TiPt3Si3Ge (Pm), transverse strain. Want 0.3 %, within 0.1 %. Will scan strain along [010] under uniaxial stress. PBE calculations in VASP 6.6.1. Settings are limited to -2, -1, +1 and +2 %. Other values cannot be run.

First run at +1 %: -0.3 %. Value too low at this point. A crystal that is stretched in one direction usually shrinks across it, so we try -2 % next. The run gives 0.7 %. By a straight line through the last two points, the target lies at about -0.8 %. The run at -1 %, the closest setting available, gives 0.3 %. The result is within the tolerance. The search is finished after three runs.